### Screening crystals that contain gold by maximum atomic spin moment

Using PBE in FLEUR, we calculate the maximum atomic spin moment of candidates from a set of 12 crystals that contain gold, one at a time, until one lies within 0.10 μB of 0.64 μB. We did not relax the structures with the same method. They had already been relaxed with PBEsol. The table below lists the density of states near the Fermi level of each candidate, taken from earlier calculations.

| candidate | structure | DOS within 0.2 eV of the Fermi level (states/eV per atom) |
|---|---|---|
| FeAu | R-3m | 0.906 |
| In2Co2NiAu | P3m1 | 0.793 |
| NiAu | R-3m | 1.219 |
| In3Ni4Au | P-6m2 | 0.997 |
| TiAu | WC type | 1.056 |
| Ni2AuPd | I-4m2 | 1.515 |
| ZnCo3Au3Pd | P4mm | 0.976 |
| FeCoAu | Pmm2 | 0.902 |
| FeCoAuPd | Pmmm | 0.830 |
| BaMnAu2 | P4/mmm | 0.652 |
| Mn2CoAu | P4/mmm | 0.476 |
| Co3Au3Sn2 | Pmm2 | 1.075 |

Among crystals that contain gold, a higher density of states near the Fermi level mostly goes with a smaller maximum atomic spin moment, according to earlier results. That helps us decide which candidate to try. First we calculate TiAu and get 0.48 μB. Too low. We pick ZnCo3Au3Pd, whose density of states near the Fermi level is lower at 0.976 states/eV per atom, and obtain 1.88 μB. We are above the target. The next crystal, In3Ni4Au, has a higher density of states near the Fermi level (0.997 states/eV per atom) and gives 0.62 μB. With this result, the crystal we were after has been found.